# Selecting from crystals of space group R3 a crystal with a required band gap

Which of 13 crystals of space group R3 has a band gap of 0.97 eV, within 0.20 eV? To find out, the band gap was calculated for one candidate after another with WC in FLEUR. Prior to the calculations reported here, each structure was relaxed with r2SCAN. For each candidate, the known mean atomic mass is shown in the table below.

| candidate | mean atomic mass (u) |
|---|---|
| HfZn2SnO6 | 52 |
| InCuSn2O6 | 51 |
| Nb3AlPtMo3 | 99 |
| Be4CdAu3 | 92 |
| Al2GaInS6 | 43 |
| TiZn2SnO6 | 39 |
| YAl3O6 | 27 |
| Sc2AlInO6 | 33 |
| AlGa5N6 | 38 |
| Ta3Nb3AlPt | 130 |
| Nb3AlPtW3 | 132 |
| Hf2InCuO6 | 63 |
| MgTiZnSnO6 | 35 |

In earlier results for crystals of space group R3, the mean atomic mass and the band gap mostly move in opposite directions, with a higher mean atomic mass going with a smaller band gap, and this guided the choice.

First, Ta3Nb3AlPt was calculated, and the result is 0.00 eV. The result falls short of the target, so Be4CdAu3 was chosen for its lower mean atomic mass (92 u). It gives 0.00 eV. As this is too low, a crystal with a lower mean atomic mass was needed, and HfZn2SnO6, at 52 u, gives 2.40 eV. The value is above the target, so the next candidate has a higher mean atomic mass. This is Hf2InCuO6 (63 u), which gives 1.02 eV. This is within the tolerance, so this crystal is the one that was being looked for.